The question is which of 13 crystals that contain indium has a longitudinal speed of sound of 4.4 km/s, within 0.1 km/s. The longitudinal speed of sound is calculated with PBEsol in the unnamed plane-wave code, for one candidate at a time. The table lists each candidate with its mean atomic mass, which is already known.

| candidate | structure | mean atomic mass (u) |
|---|---|---|
| Al2In3P5 | R3m | 55 |
| Al2Ga2InP5 | Imm2 | 46 |
| Sc3Al3In5BN12 | P31m | 40 |
| BeInN | P2_1/c | 46 |
| Ga2InAsN2 | P3m1 | 60 |
| InCuAg2 | P-6m2 | 99 |
| InPd5 | R32 | 108 |
| ScInN2 | P4/mmm | 47 |
| Al2In2SbAs3 | Amm2 | 79 |
| GaInCu2O4 | P-3m1 | 47 |
| Al3GaIn2P6 | P3m1 | 47 |
| GaInSb2 | C222 | 107 |
| YSc2InO6 | R3 | 39 |

Among crystals that contain indium, the mean atomic mass and the longitudinal speed of sound mostly move in opposite directions. So a higher mean atomic mass points to a lower longitudinal speed of sound. This guides the next choice.

The search starts with ScInN2. It gives 7.4 km/s. The result is too high. The next candidate is GaInSb2, with a higher mean atomic mass of 107 u. It gives 3.3 km/s. By a linear estimate, the target needs a mean atomic mass of about 91 u. Among the remaining crystals, InCuAg2 is closest (99 u). It gives 3.7 km/s. On a straight line through the last two points, the target lies at a mean atomic mass of about 85 u. Al2In2SbAs3, with 79 u, is nearest among those left. Its result is 4.5 km/s. This crystal fits. Four runs were made in all.